Target: a volume per atom of 25.06 Å³, within 0.50 Å³, among 9 crystals of space group P-3m1. Candidates are run one by one with PBE in VASP. The candidates and their known mean atomic masses:

```
candidate  mean atomic mass (u)
Zr2HfSi2                  83.42
Sn3Se2                   102.81
NaF                       20.99
La2TaO2                   98.15
Fe2Pt                    102.26
YZr2O2                    60.67
Al2P3                     29.38
Ge2As                     73.39
InBiSe4                  106.61
```

Guide for crystals of space group P-3m1, from earlier results: a higher mean atomic mass mostly comes with a larger volume per atom.

First: NaF, with a volume per atom of 13.07 Å³. That is too low, so a crystal with a higher mean atomic mass is next: Zr2HfSi2, at 83.42 u. It gives 25.37 Å³. This is the crystal the search was for, and no further candidate is checked.